Using the unnamed code at the PBEsol level, we looked for a crystal among 11 crystals of space group Fm-3m that contain copper whose Debye temperature is 399.55 K, within 9.00 K, one calculation at a time.

Earlier calculations give the mean nearest-neighbour distance of each candidate:

| candidate | mean nearest-neighbour distance (Å) |
|---|---|
| CuAu7 | 2.8536 |
| Ni7Cu | 2.4560 |
| NiCu7 | 2.5084 |
| Cu7Rh | 2.5469 |
| CuAg7 | 2.8323 |
| GaCu7 | 2.5462 |
| Cu7Au | 2.5802 |
| Ni6Cu2C | 1.9948 |
| CuPt7 | 2.7446 |
| Cr6Cu2CN | 2.0295 |
| Cu7Pd | 2.5550 |

Among earlier results for crystals of space group Fm-3m that contain copper, those with a larger mean nearest-neighbour distance mostly have a lower Debye temperature, which guides the choice here.

First up is CuPt7: its Debye temperature comes out at 287.69 K. Too low. A smaller mean nearest-neighbour distance should help, so Ni7Cu (2.4560 Å) comes next, giving 491.14 K. Linearly, the target should lie at a mean nearest-neighbour distance of about 2.5859 Å. The nearest remaining crystal is Cu7Au (2.5802 Å), which gives 334.74 K. From the last two runs, a linear estimate points to a mean nearest-neighbour distance of about 2.5287 Å. GaCu7, with 2.5462 Å, is closest among the rest and yields 382.36 K. The result is below the target, so we moved to NiCu7, whose mean nearest-neighbour distance is smaller at 2.5084 Å. It gives 395.13 K. So NiCu7 is the answer, at 395.13 K, found in five runs.